We looked for the pressure at which YScAl2O6 (P2_1/c) has a minimum direct gap of 3.411 eV, to within 0.010 eV, using PBEsol in Quantum ESPRESSO. The possible settings were 0, 2.5, 5 and 7.5 GPa, and runs were restricted to these.

Starting at 0 GPa, we obtained 3.256 eV. After the first run at the end of the range gave too low a value, the only settings left were on one side of it. We ran 2.5 GPa next. The result was 3.336 eV.

From a linear estimate through the last two runs, the target lay at about 4.8 GPa. We ran the nearest available setting, 5 GPa, and got 3.414 eV. This was close enough to 3.411 eV, which ended the search after three runs.